The question is at which biaxial strain in the (001) plane the band gap of SiO2 (Pna2_1) comes to 6.200 eV, within 0.010 eV. It is settled by SCAN calculations run in VASP. The crystal structures had been relaxed with PBE before these calculations. The settings open to us are limited to -3, -1.5, 0, +1.5 and +3 %.

The first run, at +3 %, gives 5.956 eV. The first run used an extreme setting and gave a value that is too low, so only settings on one side remain. Next is +1.5 %, which gives 6.065 eV.

Drawing a straight line through the last two results puts the target near -0.4 %. Next run at 0 %, the nearest available, gives 6.164 eV. Moving further in the same direction, to -1.5 %, gives 6.223 eV. No available setting gives 6.200 eV within the tolerance. Between the neighbours -1.5 % and 0 % it would be reached at about -0.9 %, judging by a straight line through their results. Closest run: -1.5 %, 6.223 eV.